Goal: find the thickness of a film with (10-10) faces at which the electron affinity of AlInCu2O4 (P-3m1) reaches 4.577 eV, within 0.009 eV. Calculations with PBE+U+D3(BJ) in SIESTA 5.4.2. All structures were relaxed with PBE before these calculations. The available settings are 5.4, 8.1, 10.8 and 13.5 Å, and no others can be run.

Run 1: 5.4 Å, result 4.448 eV.

Too low on the first run, which already used an extreme setting. The search can only continue on the opposite side. 8.1 Å gives 4.573 eV.

That meets the target of 4.577 eV within tolerance. Search closed after two runs.